The goal is a band gap of 0.42 eV for Sn (diamond), with a tolerance of 0.06 eV, and the setting we vary is the thickness of a hydrogen-capped film with (001) faces. Each run is a PBE calculation in GPAW. We can only run the calculation at a fixed set of settings, namely 5, 6.6, 8.3 and 10 Å.

So first we try 5 Å. That gives 1.55 eV.

So the opening run was at the edge of the range, and it gave too high a value. There is no room to go further out, which means every remaining candidate is on one side. We take 8.3 Å next and get 0.77 eV.

The last step helped but didn't get us there, so we push on to 10 Å, which gives 0.42 eV.

At 10 Å, with 0.42 eV, we're within the tolerance, and we can stop after three runs.